## Locating, among zinc-doped crystals that contain nitrogen, a crystal of given change in volume per atom

The question here is which of 8 zinc-doped crystals that contain nitrogen has a change in volume per atom of -0.40 %, to within 0.08 %. I calculated the change in volume per atom of the candidates one after another with PET-MAD-S 1.6, using UPET. From earlier calculations, I compiled the distance to the site's neighbours of all candidates, as listed below.

| candidate | crystal structure | defect | mean distance to neighbours (Å) |
|---|---|---|---|
| AlGaIn2N4 | P3m1 | Zn-doped, cell of 32 atoms | 2.08 |
| Al2Ga4PN5 | P3m1 | Zn-doped, cell of 48 atoms | 2.04 |
| GaAlN2 | P3m1 | Zn-doped, cell of 32 atoms | 2.01 |
| YSc2InN4 | I-4m2 | Zn-doped, cell of 32 atoms | 2.35 |
| MgHf2IN3 | P4/mmm | Zn-doped, cell of 28 atoms | 2.24 |
| Al2GaN3 | P6_3mc | Zn-doped, cell of 48 atoms | 1.99 |
| Al3InAsN3 | P3m1 | Zn-doped, +3% biaxial strain in the (0001) plane, cell of 32 atoms | 2.08 |
| ScAlGaN3 | I4mm | Zn-doped, cell of 30 atoms | 2.20 |

Within zinc-doped crystals that contain nitrogen, earlier calculations show that the change in volume per atom mostly moves against the distance to the site's neighbours, such that a larger distance to the site's neighbours means a smaller change in volume per atom. The search followed this trend.

The search opened with Zn-doped ScAlGaN3, which yielded 0.24 %. This is too high, so I turned to a crystal with a larger distance to the site's neighbours: Zn-doped MgHf2IN3, whose distance to the site's neighbours is 2.24 Å. It gave -0.01 %. That is too high. Moving to a larger distance to the site's neighbours, I calculated Zn-doped YSc2InN4, whose distance to the site's neighbours is 2.35 Å, and found -1.13 %. The search did not yield a crystal with the target value of -0.40 %. From the trend in my results and the rule I followed, the distance to the site's neighbours of such a crystal should lie between 2.24 Å and 2.35 Å, but no candidate that I have not yet computed falls there. The closest was Zn-doped MgHf2IN3, with -0.01 %.